Among 11 crystals of space group R-3m, we look for one whose transverse speed of sound equals 4.2 km/s, within 0.1 km/s, calculating one candidate after another with SevenNet-l3i5 in SevenNet. For all candidates, the mean atomic mass is available beforehand, as listed below.

```
candidate	mean atomic mass (u)
SrPbF4	62
VMnN2	33
CdPbSe2	119
Mg4ZnO5	24
Zr4HfN5	61
Mg2ScGa3O8	31
BaPbF4	70
Mg5Zn2O7	26
CaPbF4	54
In2CO	64
Ba2CuO2F	65
```

The choice follows a trend in earlier results for crystals of space group R-3m: where the mean atomic mass is higher, the transverse speed of sound is mostly lower.

The search begins with Zr4HfN5. Its transverse speed of sound comes out at 3.8 km/s. To bring the result up toward the target, we choose a lower mean atomic mass: CaPbF4 with 54 u, giving 2.3 km/s. The result for CaPbF4 increases the distance to the target, against expectation from its mean atomic mass. The search proceeds with other candidates. Since the value is too low, the next choice is Mg4ZnO5, with a lower mean atomic mass of 24 u. The calculation returns 4.6 km/s. A straight line through the last two results puts the target at a mean atomic mass of about 29 u. Of the remaining candidates, Mg2ScGa3O8 comes nearest (31 u) and gives 3.8 km/s. The last two results suggest, by a linear estimate, a mean atomic mass of about 27 u, so the next candidate is Mg5Zn2O7 (26 u). Its result is 4.2 km/s. This crystal is the one the search looks for, so the search ends here.